Using r2SCAN+D3(BJ) in GPAW, we determine the biaxial strain in the (001) plane at which Ga3In5Se5S3 (Pm) attains a minimum direct gap of 0.872 eV, to within 0.030 eV. We compute this quantity only at 0, +1, +2 and +3 %.

At 0 %, the calculation yields 1.084 eV.

The search starts at one end of the range, where the value turns out too high. The remaining settings all lie on one side, and the run with +1 % returns 0.890 eV.

With this value inside the tolerance around the target of 0.872 eV, the search concludes.